The question is which of 13 crystals of space group Cmmm has a shear modulus of 156.87 GPa to within 5.00 GPa. The shear modulus is obtained candidate by candidate from PBE calculations in the unnamed plane-wave code. From earlier calculations, the volume per atom of each candidate is already known, and the values are listed below.

```
candidate    volume per atom (Å³)
CaZr2PbO6                   13.98
W3MoSi8                     13.65
Al6CoNi3Ru2                 12.53
TaW                         17.02
Na6AgAuO4                   18.62
SiGeO4                       8.87
CrW2O9                      14.54
TiWO4                       11.04
TiMo                        15.96
SrCaZr2O6                   13.84
CoNiF4                      11.75
Ti2Sn3O10                   11.81
Ge3PbO8                     10.91
```

For crystals of space group Cmmm, earlier results indicate that the volume per atom and the shear modulus mostly move in opposite directions, with a larger volume per atom going with a lower shear modulus. We let this guide the search.

Na6AgAuO4 is calculated first, and its shear modulus is 15.21 GPa. The result is too low, so we pick Ge3PbO8, which has a smaller volume per atom of 10.91 Å³. Its calculation gives 86.34 GPa. Since the result is below the target, we turn to a crystal with a smaller volume per atom, namely SiGeO4 (8.87 Å³). It gives 157.15 GPa. We have therefore found the crystal in question and can stop here.